### Search over thickness of a film with (010) faces for the density of states near the Fermi level of NbW (Cmmm)

This search looks for the thickness of a film with (010) faces at which the density of states near the Fermi level of NbW (Cmmm) comes to 0.993 states/eV per atom, to within 0.020 states/eV per atom. LDA calculations, run in VASP. Runs are possible only at 4.5, 6.7, 9 and 11.2 Å.

First run at 4.5 Å gives 1.191 states/eV per atom. Run one sat at the edge of the available settings and came out too high. With one side left to search, 9 Å is next. Result: 0.867 states/eV per atom. The results at 4.5 Å and 9 Å lie on either side of the target. 6.7 Å gives 0.986 states/eV per atom. This result is close enough to 0.993 states/eV per atom, and the search ends.